Here we search for the biaxial strain in the (10-10) plane at which the volume per atom of C (P6_3/mmc) equals 5.304 Å³ to within 0.020 Å³, using AIREBO in LAMMPS. We can only run the calculation at -4.5, -3, -1.5 and 0 %.

The first run, at 0 %, gives 5.625 Å³. So far the result is too high. We know that stretching a crystal usually gives it more volume, and that points the search toward −1.5 %. The run with −1.5 % gave 5.460 Å³. The linear estimate from the last two runs is about −2.9 %. The nearest setting we can use is −3 %, and it gives 5.299 Å³. This meets the target of 5.304 Å³ within the tolerance, so no further runs are needed.